The question for this entry: which of 15 single layers has an electron affinity of 3.476 eV, within 0.080 eV? We calculate the electron affinity with PBE in GPAW, one candidate at a time.

The following table collects the band gap of the candidates from earlier calculations.

| candidate | band gap (eV) |
|---|---|
| Sn2Pb2S3O | 1.8 |
| BiSb5S9 | 0.7 |
| MgZnCl4 | 4.5 |
| V3ReS8 | 0.2 |
| Ga4SeS5 | 2.1 |
| Ge6Sn2Se5S3 | 1.1 |
| WTeO | 0.6 |
| As | 0.8 |
| AsI3 | 2.2 |
| Hf4TeSe3S4 | 0.3 |
| HfTiSe4 | 0.0 |
| Sc2SnTe4 | 0.6 |
| ZnS | 2.5 |
| CaHgCl4 | 2.7 |
| Cr2IBr3Cl2 | 1.5 |

Among single layers, a larger band gap mostly goes with a smaller electron affinity, according to earlier results. This tells us where to look first.

We begin with V3ReS8 and obtain 5.808 eV.

Above target, so we go to CaHgCl4, whose band gap is larger at 2.7 eV. Result: 5.085 eV.

Too high. The next candidate is MgZnCl4, with a larger band gap of 4.5 eV, and it gives 3.438 eV.

That meets the target of 3.476 eV within the tolerance, and the search stops here.